### A crystal with a chosen bulk modulus among crystals that contain ruthenium

To find, among 11 crystals that contain ruthenium, the one with a bulk modulus of 261 GPa, within 4 GPa, I calculated the candidates one by one using MACE-MPA-0 in MACE.

For each candidate, the mean nearest-neighbour distance is known from earlier calculations. Here they are:

| candidate | structure | mean nearest-neighbour distance (Å) |
|---|---|---|
| AlCoCuRu | P4mm | 2.5075 |
| Ba2ZrRuO6 | Fm-3m | 2.2194 |
| NiCu3Ru2 | P-3m1 | 2.5653 |
| Co2NiRuGe4 | Pm | 2.3905 |
| Al4CoPtRu2 | Cmmm | 2.5610 |
| Al4NiPtRu2 | P4/mmm | 2.5803 |
| Ta3Co5Rh2Ru2 | Pmm2 | 2.6486 |
| Co3Rh2Ru | P3m1 | 2.5281 |
| AlGaRu2 | P4/mmm | 2.6155 |
| BaSrZrRuO6 | F-43m | 2.2013 |
| NiPd2RuGe2 | P-4m2 | 2.4571 |

In earlier results for crystals that contain ruthenium, the ones with a larger mean nearest-neighbour distance mostly have a higher bulk modulus too, so I picked candidates with that in mind.

1. To begin with I took Al4CoPtRu2, which gave 200 GPa.
2. Being too low, the result pointed to a crystal with a larger mean nearest-neighbour distance. That was Ta3Co5Rh2Ru2, at 2.6486 Å, with a result of 261 GPa.

That matches 261 GPa, so this crystal is the one the search was after.